For KIn2PC (P4mm) we set out to find the biaxial strain in the (110) plane at which its density reaches 4.04 g/cm³, within 0.01 g/cm³, by calculation with PBE in VASP. Our runs are restricted to -2.25, -1.5, -0.75 and 0 %, which means any answer must come from among these points.

Our starting point was 0 %, where the calculation gave 3.94 g/cm³. The value obtained so far was too low, and since stretching a crystal usually lowers its density, the search moved to -0.75 %, which gave 3.99 g/cm³. From a linear estimate based on the last two runs we expected the target at about -1.50 %, so we ran at -1.5 %, the closest setting available, and obtained 4.04 g/cm³. This lies within the tolerance, so the search ended here after three runs.